Share of S replaced by Se needed for a given formation energy in VReS4 (single layer)

The question here is at which share of S replaced by Se the formation energy of VReS4 (single layer) reaches -0.647 eV/atom, within 0.030 eV/atom. It is answered with LDA calculations in SIESTA 5.4.2. For this question the available runs cover 0, 25, 50, 75 and 100 % only.

The first run, at 25 %, gives -0.900 eV/atom. That falls short of the target, but one run alone does not reveal the direction to take. A second run at 0 % yields -1.037 eV/atom. Taking a straight line through the previous two runs, the target falls at about 71 %, and the closest setting that can be used, 75 %, produces -0.637 eV/atom. This meets the target of -0.647 eV/atom within the tolerance, and the search is complete.

Below, the same runs are set out one per row, following the order in which they were made.

| share replaced (%) | formation energy (eV/atom) |
|---|---|
| 25 | -0.900 |
| 0 | -1.037 |
| 75 | -0.637 |